For Si3N4 (P6_3/m), the biaxial strain in the (0001) plane is sought at which the density equals 3.18 g/cm³ within 0.01 g/cm³. The search uses PBE as implemented in VASP. Calculations can be run only at the following settings: -1, 0, +1 and +2 %.

Starting at 0 % yields 3.13 g/cm³.

The value so far is too low. Since stretching a crystal usually lowers its density, the next setting lies on the side this indicates, and -1 % gives 3.18 g/cm³. This falls within tolerance, so the search is complete after two runs.